The task is to find the biaxial strain in the (110) plane at which the density of AlTlF4 (I4/mcm) reaches 6.271 g/cm³, within 0.010 g/cm³. This is determined by calculations with PBEsol in Quantum ESPRESSO. Calculations are available only at the following settings: -0.75, 0, +0.75 and +1.5 %.

A first calculation at 0 % yields 6.180 g/cm³.

Given that the present value is too low and that stretching a crystal usually lowers its density, the appropriate next setting is −0.75 %. It gives 6.265 g/cm³. The deviation from the target is within the tolerance, which ends the search.